To locate the pressure that brings the lattice parameter a of ZrNb5N6 (Cmmm) to 4.3752 Å (tolerance 0.0030 Å), we carried out a series of PBE calculations with Quantum ESPRESSO 7.5. Calculations are available only at the following settings: 0, 3, 6, 9 and 12 GPa.

An initial calculation at 3 GPa yields 4.4147 Å. Because pressure usually shortens the lattice parameters, a value that is too high indicates on which side the target lies. The next run was therefore made at 9 GPa and yielded 4.3886 Å.

Drawing a straight line through the two most recent runs gives an estimate of about 12.1 GPa. The nearest setting available is 12 GPa, which yields 4.3764 Å. This agrees with the target of 4.3752 Å within the tolerance, and the search ends after three runs.

The complete set of runs is given in the following table, ordered as they were performed.

```
pressure (GPa),a (Å)
3,4.4147
9,4.3886
12,4.3764
```